Which strain along [1-100] under uniaxial stress gives BN (P6_3/mmc) a mean nearest-neighbour distance of 1.458 Å, within 0.001 Å? Runs with LDA in SIESTA settle it. No setting other than 0, +1.2, +2.4 and +3.6 % can be run.

A first calculation at 0 % yields 1.447 Å.

The value so far is too low. Since stretching a crystal usually moves its atoms apart, the next setting is +2.4 %, which gives 1.454 Å.

A straight line through the last two results points to roughly +3.8 %. We take +3.6 %, the nearest setting available, and get 1.458 Å.

That meets the target 1.458 Å within the tolerance. Search complete after three runs.

The following table gives every run described above, listed in the order of execution.

```
strain (%)  mean nearest-neighbour distance (Å)
0                                         1.447
2.4                                       1.454
3.6                                       1.458
```